## A search among crystals of three elements for a chosen minimum direct gap

Calculations in GPAW with LDA give the minimum direct gap of one candidate at a time. The search covers 13 crystals of three elements. The target is 0.566 eV, within 0.100 eV. The structures were relaxed beforehand with r2SCAN, a different method. The table lists the known mean atomic mass of each candidate:

| candidate | structure | mean atomic mass (u) |
|---|---|---|
| BiFeO3 | R3c | 63 |
| YGaO3 | Pnma | 41 |
| K2PtBr4 | P4/mmm | 85 |
| YAlN2 | P3m1 | 36 |
| Ga4As3P | Amm2 | 67 |
| AlBP2 | P3m1 | 25 |
| LaAlO3 | P3m1 | 43 |
| Al5GaN6 | P31m | 24 |
| SrZrO2 | R3m | 53 |
| LiBiO3 | R-3c | 53 |
| SrMgTe2 | R-3m | 92 |
| HgSO4 | F-43m | 49 |
| CaZnO2 | I4_1/amd | 34 |

Earlier results for crystals of three elements show a trend. Those with a higher mean atomic mass mostly have a smaller minimum direct gap. This guides the choice.

Candidate one is YAlN2. Its calculated minimum direct gap is 2.426 eV. Too high. We move to a higher mean atomic mass and pick Ga4As3P (67 u). The result is 0.576 eV. The search ends with Ga4As3P. Its value of 0.576 eV lies within the tolerance. Total: two runs.